## Screening of crystals of space group Fm-3m by volume per atom

Among 11 crystals of space group Fm-3m, the aim is to find one whose volume per atom equals 41.33 Å³ to within 1.00 Å³. Candidates are calculated one after another with WC in SIESTA. The table below lists each candidate together with its mean atomic mass, which is known beforehand.

```
candidate,mean atomic mass (u)
Ba2NbFeO6,51.9
Cs2SnI6,127.3
Rb2PdI6,115.4
K2MgZnF6,28.2
Sr2TiSnO6,43.8
Ba2ZnWO6,62.0
Si3Sn,50.7
Rb2KBiF6,53.3
Li3Ag,32.2
Ba2TiPbO6,62.6
AlCu3,54.4
```

Among crystals of space group Fm-3m, a higher mean atomic mass mostly goes with a larger volume per atom, according to earlier results. The search makes use of this.

For Sr2TiSnO6, the first candidate, the calculation gives 12.74 Å³.

Too low a value calls for a higher mean atomic mass, so Cs2SnI6 (127.3 u) follows. It gives 40.91 Å³.

The crystal therefore meets the requirement, and no further candidate is examined.